Goal: the biaxial strain in the (001) plane at which SrRuO3 (Imma) has a density of 6.56 g/cm³, within 0.01 g/cm³. Calculations with PBE in the unnamed plane-wave code. Only -3, -2, -1 and 0 % are available as settings.

Run 1, at 0 %, gives 6.34 g/cm³.

Stretching a crystal usually lowers its density. With the value too low, this points to -2 %, which gives 6.49 g/cm³.

A straight line through the last two runs reaches the target near -2.9 %. The nearest available setting is -3 %, which gives 6.57 g/cm³.

This meets the target: -3 %, with 6.57 g/cm³, after three runs.

The runs are collected in the table below, earliest first.

| strain (%) | density (g/cm³) |
|---|---|
| 0 | 6.34 |
| -2 | 6.49 |
| -3 | 6.57 |